### Au2Bi (P6_3/mmc): which pressure gave the lattice parameter c we were after

We used SevenNet with SevenNet-0 to work out which pressure gave Au2Bi (P6_3/mmc) a lattice parameter c of 5.9386 Å, allowing 0.0020 Å either way. Only the settings 0, 0.5, 1 and 1.5 GPa are admissible for the calculations.

At 0 GPa, the starting point, the calculation gave 5.9622 Å. At this point the value was too high. We knew that pressure usually shortens the lattice parameters, so we moved to 1 GPa, which gave 5.9425 Å.

That step went the right way but not far enough, so we went further, to 1.5 GPa. It gave 5.9320 Å. We had bracketed 5.9386 Å between the neighbouring settings 1 GPa and 1.5 GPa, but both results missed it by more than the tolerance. 1 GPa was the closer, with 5.9425 Å. If we drew a straight line between the two, it met the target at around 1.19 GPa.

Here are all the runs we just went through, in the order we did them.

| pressure (GPa) | c (Å) |
|---|---|
| 0 | 5.9622 |
| 1 | 5.9425 |
| 1.5 | 5.9320 |